Biaxial strain in the (001) plane as a control on the volume per atom of HfGeO4 (I4_1/a)

To determine the biaxial strain in the (001) plane that gives HfGeO4 (I4_1/a) a volume per atom of 10.1 Å³ (within 0.1 Å³), I performed calculations with PBEsol in Quantum ESPRESSO 7.5. Calculations are available only at the following settings: -1.2, 0, +1.2 and +2.4 %.

I started the search at 0 %, where the value comes out as 10.3 Å³. The value so far is too high. Since stretching a crystal usually gives it more volume, I move to -1.2 %, which gives 10.1 Å³. That is close enough to 10.1 Å³, and the search is complete.